## Finding a set surface energy among films that contain tantalum

This entry searches 13 films that contain tantalum for one with a surface energy of 1.110 J/m², within 0.080 J/m². Candidates are calculated one by one with PBE in Quantum ESPRESSO 7.5.

The table below gives the mean nearest-neighbour distance of every candidate. These values come from earlier calculations.

```
candidate         crystal structure    film  mean nearest-neighbour distance (Å)
TaC(001)                  rock salt   6.7 Å                               2.1665
Hf2TaC3(001)                 I4/mmm  13.7 Å                               2.2196
TaNbRu2(110)                 P4/mmm   4.3 Å                               2.6148
Ta2WCN2(010)                   Amm2  13.8 Å                               2.0471
LuTaO4(001)                    P2/c  10.5 Å                               1.9408
Ta2AlCu(110)                   Pmmm   7.0 Å                               2.7711
YTaO4(100)                     P2_1  10.3 Å                               2.0065
TaNO(001)                    P2_1/c  10.3 Å                               1.9698
Ta3CN2(010)                    Amm2  13.8 Å                               2.0673
Li2TaNbO6(11-20)                R-3   7.8 Å                               1.9042
TaWN2(11-20)                   P3m1   9.2 Å                               1.9999
Ta2NbSi3Ge3(001)                 C2  20.1 Å                               2.6106
TaW2N3(10-10)                 P-62c   8.7 Å                               2.1442
```

The choice follows a trend seen in earlier results for films that contain tantalum. There, a larger mean nearest-neighbour distance mostly means a higher surface energy.

TaW2N3(10-10) is calculated first. It gives 2.077 J/m². Above the target. A smaller mean nearest-neighbour distance is needed, so LuTaO4(001) comes next, with 1.9408 Å. Its result is 1.282 J/m². That is too high. So the next candidate has a smaller mean nearest-neighbour distance: Li2TaNbO6(11-20), with 1.9042 Å. It gives 1.117 J/m². This is the crystal searched for. The search ends.